Searching crystals that contain gallium for a wanted maximum zone-centre phonon frequency without LO shift

The aim is to find, among 15 crystals that contain gallium, a crystal whose maximum zone-centre phonon frequency without LO shift is 709 cm⁻¹ within 20 cm⁻¹. We calculate one candidate after another, using PET-OMAD-S+D3(BJ) in UPET.

The mean atomic mass needs no new calculation. The values for all candidates are these:

| candidate | structure | mean atomic mass (u) |
|---|---|---|
| Ga2InSb3 | P3m1 | 103 |
| GaCuO2 | P6_3/mmc | 41 |
| Ga4InSb3As2 | I-4m2 | 91 |
| ScAl2GaN4 | P-42m | 28 |
| GaInAs2 | P-4m2 | 84 |
| Sc2AlGaN4 | Cm | 30 |
| Al4GaP5 | Imm2 | 33 |
| GaN | zinc blende | 42 |
| GaBN2 | P-4m2 | 27 |
| YSc5GaN7 | Cm | 34 |
| GaAs | wurtzite | 72 |
| ScAl4GaN6 | Cm | 26 |
| GaInSbP | P3m1 | 84 |
| GaIn2Sb3 | Imm2 | 111 |
| Al2Ga3InN6 | Cm | 38 |

For crystals that contain gallium, earlier results suggest that the maximum zone-centre phonon frequency without LO shift is mostly lower where the mean atomic mass is higher. We let this guide the search.

1. The first candidate is YSc5GaN7, and its maximum zone-centre phonon frequency without LO shift comes out as 667 cm⁻¹.
2. The value is too low. ScAl2GaN4 has a lower mean atomic mass, namely 28 u, so it comes next, giving 708 cm⁻¹.

This crystal meets the target of 709 cm⁻¹ within the tolerance, which ends the search after two runs.